Our task is to find, among 15 point defects in crystals that contain manganese, a crystal with a maximum gap near the Fermi level of 1.982 eV, within 0.070 eV. Each candidate is calculated in turn with PBEsol, using the unnamed code. The table below gives the distance to the site's neighbours of every candidate, taken from earlier calculations.

| candidate | crystal structure | defect | mean distance to neighbours (Å) |
|---|---|---|---|
| MnSi2O5 | C2/c | Al-doped, cell of 32 atoms | 1.745 |
| MnGa2Se4 | I-4 | Ag-doped, cell of 35 atoms | 2.583 |
| MnCd3Te4 | Pmm2 | Bi-doped, cell of 32 atoms | 2.801 |
| MnCdTeSe | Cm | Sb-doped, cell of 32 atoms | 2.700 |
| MnNiF4 | Cmmm | Ga-doped, cell of 24 atoms | 1.913 |
| MgMn2O8 | – | Re-doped, sheet, cell of 33 atoms | 1.729 |
| MgMn4O6 | P-1 | Ru-doped, cell of 33 atoms | 2.069 |
| CsMnSb | P4/nmm | Sn-doped, cell of 24 atoms | 2.720 |
| Li2MnO3 | C2/m | F-doped, cell of 36 atoms | 2.102 |
| MgMnCr4Se8 | F-43m | Co-doped, cell of 28 atoms | 2.403 |
| MnSb2F12 | – | 16.7% Sn, sheet | 2.002 |
| MnCr2O4 | spinel | Ge-doped, cell of 28 atoms | 1.948 |
| MnHg2S3 | I-4m2 | Bi-doped, cell of 24 atoms | 2.706 |
| MnF2 | P4_2/mnm | Ga-doped, cell of 24 atoms | 2.147 |
| BaLa2MnS5 | I4/mcm | Lu-doped, cell of 36 atoms | 2.876 |

Within point defects in crystals that contain manganese, earlier results show that a smaller maximum gap near the Fermi level is mostly found together with a larger distance to the site's neighbours, and we let this guide the choice.

1. The first candidate is MnSb2F12 with 16.7% Sn, and the calculation gives a maximum gap near the Fermi level of 1.896 eV.
2. To raise the result, a candidate with a smaller distance to the site's neighbours is selected: Ge-doped MnCr2O4 (1.948 Å), giving 0.462 eV.
3. Against the rule of thumb, the result for Ge-doped MnCr2O4 moved away from the target, so the distance to the site's neighbours alone does not settle the matter. We proceed with the next step. As the last result is too low, we pick Re-doped MgMn2O8, whose distance to the site's neighbours of 1.729 Å is smaller, and find 2.010 eV.

The result lies close enough to the target of 1.982 eV, and this crystal is therefore the one sought.